Searching over the strain along [111] under uniaxial stress for a chosen density of MnFe2Si (Heusler)

Which strain along [111] under uniaxial stress brings the density of MnFe2Si (Heusler) to 7.52 g/cm³, give or take 0.01 g/cm³? The calculations below, done with PET-OMat-S in UPET 0.3.1, settle it. Settings other than -2, -1, 0, +1 and +2 % could not be run, so only those values are covered.

First try: +1 %, which gives 7.41 g/cm³.

So far the result is too low, and stretching a crystal usually lowers its density. That points to 0 %, and running it gave 7.44 g/cm³.

Drawing a straight line through the last two points puts the target near -2.7 %. At -2 %, the closest setting available, the result is 7.52 g/cm³.

That is within tolerance of the target, so the search stops here.